This memo tracks a search: for Ca3Au8 (Im-3m), what pressure brings the density to 11.925 g/cm³ within 0.050 g/cm³? Each run uses r2SCAN in VASP 6.6.1. The choice is restricted to the settings we can actually run, which are 0, 1.5, 3, 4.5 and 6 GPa.

At 0 GPa, the first result is 11.419 g/cm³. So far the result is too low. We know that pressure raises the density, so that points to 3 GPa as the next setting. It gives 11.911 g/cm³. Good enough: it is inside the tolerance band around 11.925 g/cm³, so no further runs are needed.